The aim here is to find the uniaxial strain along z at which WS2 (P6_3/mmc) attains a width of the top valence band of 2.10 eV, to within 0.01 eV. The answer comes from calculations with PBEsol, run in the unnamed plane-wave code. Within this study, a crystal can be computed at -3, -2.4, -1.8, -1.2, -0.6 and 0 % only.

Starting at 0 % gives a value of 2.05 eV. Since the first run already used an extreme setting and its result came out too low, there was no choice about the direction of the next step. That step was -0.6 %, with a result of 2.08 eV.

A straight line through the previous two results meets the target at approximately -1.00 %. Running at the nearest available setting, -1.2 %, gives 2.10 eV. This meets the target within the tolerance, and three runs were needed in all.

The runs described above are gathered here in a single table, arranged in the order of their execution.

```
strain (%)  top valence band width (eV)
0                                  2.05
-0.6                               2.08
-1.2                               2.10
```